We look for the pressure that brings the change in volume per atom of In3CuAg2Au9 (P3m1) to −5.1 % within 0.2 %, using PBE in SIESTA 5.4.2. Runs are possible at 2, 4, 6 and 8 GPa, and at no other setting.

The search begins at 2 GPa, which gives −1.9 %. We start at the end of the available settings, and the value comes out too high. The remaining settings all lie on one side, so we take 4 GPa next and find −3.6 %. A straight line through the last two runs reaches the target at about 5.8 GPa. The nearest available setting, 6 GPa, gives −5.1 %. The search ends at 6 GPa, where the value of −5.1 % meets the target, after three runs.